Among 13 crystals that contain titanium I want to find one with a maximum zone-centre phonon frequency without LO shift of 799 cm⁻¹, within 30 cm⁻¹. The maximum zone-centre phonon frequency without LO shift is computed with SevenNet-l3i5 in SevenNet for one candidate after another. The following table gives the mean atomic mass of the candidates, which is known beforehand.

| candidate | structure | mean atomic mass (u) |
|---|---|---|
| TiSiO4 | F-43m | 23.32 |
| Ba2TiMnO6 | P4/mmm | 47.35 |
| TiSiN2O | Cc | 23.99 |
| LaScTi2O6 | Cm | 37.56 |
| Ti3Cr3Al2C4 | P-3m1 | 33.47 |
| Ba3Ti2TaO9 | P4/mmm | 55.51 |
| TiV | Cmmm | 49.40 |
| RbLaTi2S6 | P4/mmm | 51.25 |
| YScTi2O7 | C2 | 31.05 |
| TiCo6W | P-6m2 | 73.16 |
| Ba2TiNbO6 | Fm-3m | 51.14 |
| HfTiTa2O8 | Cmmm | 59.69 |
| Ti2In3Au3 | Amm2 | 128.89 |

Among crystals that contain titanium, a higher mean atomic mass has mostly gone with a lower maximum zone-centre phonon frequency without LO shift in earlier results, so I let that steer the search.

To begin, I calculate Ba2TiNbO6 and obtain a maximum zone-centre phonon frequency without LO shift of 620 cm⁻¹. The value falls short, so I look for a lower mean atomic mass and pick Ti3Cr3Al2C4, at 33.47 u. Its result is 664 cm⁻¹. Too low, then. I move to TiSiO4, whose mean atomic mass is lower at 23.32 u, and get 1031 cm⁻¹. From a linear estimate based on the last two results, the target should lie near a mean atomic mass of 29.74 u. The closest remaining candidate is YScTi2O7 (31.05 u). It gives 830 cm⁻¹. This is where the search ends without a match. The rule and the results both point to a mean atomic mass between 31.05 u and 33.47 u, and no untried candidate has one there. The nearest result belongs to YScTi2O7, at 830 cm⁻¹.